# Search over biaxial strain in the (001) plane for a set minimum direct gap of Na2S (antifluorite)

The question is which biaxial strain in the (001) plane brings the minimum direct gap of Na2S (antifluorite) to 5.60 eV, within 0.01 eV. Calculations with GLLB-SC in GPAW 26.7.0 answer it. The structures were relaxed beforehand with PBE. The available settings are -0.5, 0, +0.5 and +1 %. No others can be run.

Starting at −0.5 % yields 5.62 eV.

The first setting lay at the edge of the range. The resulting value was too high. The search could only continue in one direction. It continued with 0 %. The value there is 5.60 eV. This matches the target within the tolerance. The search ends here.